The task is to find the biaxial strain in the (0001) plane at which MoSeS (P-6m2) has a volume per atom of 19.165 Å³, give or take 0.060 Å³. We use PBE+D3(BJ) in VASP and try one setting after another. Only 0, +1.2, +2.4 and +3.6 % are available as settings for the runs, and any answer must be chosen from among them.

At +1.2 %, the starting point of the search, the result is 18.827 Å³. With a value that is too low, we can use what physics tells us to pick the next setting. In this case stretching a crystal usually gives it more volume, which points toward +2.4 %, and that setting gives 19.194 Å³. The result lies within the tolerance, which means the search is finished. Reaching 19.165 Å³ took two runs.